## Search over strain along [0001] under uniaxial stress for a target mean nearest-neighbour distance in Ga3In4As6P (R3m)

For Ga3In4As6P (R3m), we vary the strain along [0001] under uniaxial stress until the mean nearest-neighbour distance matches 2.5144 Å within 0.0006 Å. All runs use r2SCAN in VASP 6.6.1. The available settings are limited to -1.5, -1, -0.5 and 0 %.

Our starting point is -1 %, with a result of 2.5059 Å. The current value is too low. Since stretching a crystal usually moves its atoms apart, the next run uses -0.5 % and gives 2.5100 Å.

A straight line through the last two runs reaches the target at about +0.04 %. The nearest available setting is 0 %, which gives 2.5142 Å. The result meets the target of 2.5144 Å within the tolerance, so the search stops after three runs.